### Locating a target transverse speed of sound among crystals of space group P2/m

The question is which of 14 crystals of space group P2/m has a transverse speed of sound of 4.77 km/s, within 0.10 km/s. The transverse speed of sound is calculated for one candidate at a time with MACE-MPA-0 in MACE. For every candidate, the known mean atomic mass is given in the following table.

| candidate | mean atomic mass (u) |
|---|---|
| Al3Cu3AgPt5 | 112.9 |
| Sc2AlInN4 | 36.0 |
| PdPt5Sn8 | 145.1 |
| LiAu2Pt | 149.0 |
| Ti3Ta2Ru5 | 101.1 |
| Ti3GeO8 | 28.7 |
| CrCoSn2 | 87.1 |
| MnFe2Co2Ni7 | 57.9 |
| YSc2AlN4 | 32.7 |
| Fe2NiPt | 91.4 |
| LiZnGa2 | 52.9 |
| AgAu2Pt | 174.2 |
| ZrHf3O8 | 62.9 |
| TaNbAs4 | 95.6 |

For crystals of space group P2/m, earlier results point to a link: a higher mean atomic mass usually comes with a lower transverse speed of sound. The search uses this as a guide.

A first calculation, for Al3Cu3AgPt5, yields a transverse speed of sound of 2.30 km/s.

Since the result is below the target, the next candidate has a lower mean atomic mass. The choice is Ti3GeO8 (28.7 u), which gives 4.79 km/s.

Its value matches the target of 4.77 km/s within the tolerance, so the search ends here.